Strain along [100] under uniaxial stress as a means of setting the transverse strain of GaInO3 (Cmc2_1)

For GaInO3 (Cmc2_1), the strain along [100] under uniaxial stress is sought that yields a transverse strain of 0.606 %, with a tolerance of 0.070 %. Answers are obtained from MACE-MPA-0+D3(BJ) calculations carried out with MACE. Runs could be performed exclusively at -1.5, -0.75, +0.75 and +1.5 %, and no intermediate settings were considered.

An initial calculation at -0.75 % yields 0.319 %. The current value is too low. As a crystal that is stretched in one direction usually shrinks across it, the appropriate next setting is -1.5 %, for which the calculation returned 0.635 %. The value thus meets the target of 0.606 % within the stated tolerance, and the search ends here after two runs. An interpolation between the calculated points places exactly 0.606 % at about -1.431 %.